# Search over the share of Se replaced by Te for a target mean nearest-neighbour distance of Zn2Cd2SeS3 (P3m1)

The aim of this part was to find the share of Se replaced by Te at which the mean nearest-neighbour distance of Zn2Cd2SeS3 (P3m1) reached 2.3871 Å, within 0.0010 Å. To answer this, calculations were run with PBEsol in VASP. Runs were possible only at the settings 0, 33.3, 66.7 and 100 %, so the calculations were limited to these values.

I started at 100 %, which gave 2.4119 Å. The value from the first run was too high, and that run had been made at one end of the range of settings. This left only settings on one side, and of these 33.3 % was run next, giving 2.3965 Å.

The change went the right way but fell short of the target, so I went further, to 0 %. It gave 2.3877 Å. Since this lay within the tolerance, no further runs were needed, and three runs had been made in total.